We look for the pressure at which Ni (I4/mmm) has a density of 9.772 g/cm³. A deviation of up to 0.010 g/cm³ is accepted. Each run is an LDA calculation with Quantum ESPRESSO. Only the settings 0, 2, 4 and 8 GPa are available for runs.

Starting point: 0 GPa. This gives 9.618 g/cm³. So far the result is too low. From physics, pressure raises the density. The next setting is chosen on the side this points to. 4 GPa gives 9.771 g/cm³. That is within the tolerance of the target. The search ends here.